The search covers 13 crystals that contain lanthanum. Goal: an elastic constant C11 of 110.61 GPa, within 7.00 GPa. Each candidate is run separately with MACE-MPA-0 in MACE. Candidates and their volume per atom, from earlier calculations:

| candidate | structure | volume per atom (Å³) |
|---|---|---|
| La4Sn3 | I-43d | 33.527 |
| LaCeBr6 | P-6 | 31.792 |
| CaLaBi2O6 | Fm-3m | 16.899 |
| Ba2LaNbO6 | Fm-3m | 16.895 |
| LaAl2Ga5O12 | R3 | 10.428 |
| La5LuO9 | R3 | 15.947 |
| La3YN | Pm-3m | 28.586 |
| LaZnRu2 | P6_3/mmc | 18.495 |
| La5YO9 | R3 | 16.091 |
| LiLaAu4Ge4 | P4mm | 21.343 |
| LaBi3 | Cu3Au type | 31.532 |
| LaYBe3As4 | P-6m2 | 23.383 |
| LaCu3S3 | R-3 | 19.107 |

For crystals that contain lanthanum, a larger volume per atom has mostly come with a lower elastic constant C11 in earlier results, and the choice uses this.

A first run on LaAl2Ga5O12 returns an elastic constant C11 of 324.15 GPa.

Above target, so La3YN is chosen for its larger volume per atom of 28.586 Å³. It yields 73.78 GPa.

The last two points suggest, on a straight line, a volume per atom of about 25.915 Å³. With 23.383 Å³, LaYBe3As4 is the closest remaining choice, giving 113.60 GPa.

That matches 110.61 GPa within the tolerance, so this is the crystal.